Which of the point defects in crystals that contain phosphorus has the wanted change in volume per atom

The aim is to find, among 11 point defects in crystals that contain phosphorus, one whose change in volume per atom is 1.7 % within 0.3 %. Candidates are done one at a time, with PBE in VASP.

Earlier calculations give the distance to the site's neighbours for each candidate. They are listed below.

\begin{tabular}{lrrr}
\hline
candidate & crystal structure & defect & mean distance to neighbours (Å) \\
\hline
LaFe4P12 & Im-3 & 25\% Al & 2.4716 \\
Al5GaP6 & C222 & 20\% Si & 2.3066 \\
AlIn4P5 & R3m & Ru-doped, cell of 30 atoms & 2.2764 \\
AlTlAsP & Pmm2 & Se-doped, cell of 32 atoms & 2.7221 \\
Al3GaAs3P & R3m & Zn-doped, cell of 32 atoms & 2.4325 \\
In3AsPN & P3m1 & 16.7\% Sn & 2.6241 \\
ZrZn4As2P2 & P4/mmm & 12.5\% Ge & 2.6116 \\
BP & I-4m2 & S-doped, +1.6\% biaxial strain in the (001) plane, cell of 32 atoms & 2.0116 \\
Li2ZnCdP2 & R3m & 25\% Bi & 2.9981 \\
TaWMo2P4 & Pmm2 & 6.25\% As, −0.8\% biaxial strain in the (001) plane & 2.5314 \\
AlGaSbP & I2\_12\_12\_1 & Hg-doped, cell of 32 atoms & 2.6907 \\
\hline
\end{tabular}

Earlier results on point defects in crystals that contain phosphorus give a trend. Where the distance to the site's neighbours is larger, the change in volume per atom is mostly larger. The choice of candidate follows it.

TaWMo2P4 with 6.25% As goes first and gives 0.5 %. That is too low. The next candidate has a larger distance to the site's neighbours. It is Hg-doped AlGaSbP, at 2.6907 Å, and it gives 0.9 %. The value is too low. So the next pick is Se-doped AlTlAsP, whose distance to the site's neighbours is larger, at 2.7221 Å. It gives 1.8 %. This crystal matches the target. The search ends after three runs.